At which strain along [010] under uniaxial stress does the band gap of AlInO3 (Cc) reach 2.20 eV, within 0.01 eV? I ran PBE calculations in Quantum ESPRESSO 7.5 to find out. The runs are limited to the following settings: -1.5, 0, +1.5 and +3 %.

First run at +3 %: 2.16 eV.
First run: an extreme setting, and the value is too low. There is nothing further out in that direction, so the search moves the other way. 0 % gives 2.23 eV.
A straight line through the last two runs reaches the target at about +1.3 %. The nearest available setting is +1.5 %, which gives 2.20 eV.
Good enough. The search ends here, after three runs in total.